## The volume per atom of ZrTiW2Si4 (Pmm2) as a function of pressure: locating the target

This part of the work searches over pressure for ZrTiW2Si4 (Pmm2) until its volume per atom matches 14.8 Å³ to within 0.1 Å³, using PET-OMat-S calculations in UPET. For now, the set of settings we can run is limited to 0, 4, 8 and 16 GPa.

We started at 0 GPa and got 15.8 Å³. So far the result is too high. Since pressure lowers the volume per atom, we moved to 8 GPa next, and that gave 15.0 Å³. Since the last step was in the right direction but too short, we pushed on to 16 GPa, which gives 14.4 Å³. We have run out of settings to try. 8 GPa and 16 GPa sit next to each other and their results straddle 14.8 Å³, but neither is close enough. The better of the two is 8 GPa, giving 15.0 Å³. A linear estimate places the target near 10.7 GPa.

For reference, the full set of runs follows in the order they were carried out.

```
pressure (GPa)  volume per atom (Å³)
0                               15.8
8                               15.0
16                              14.4
```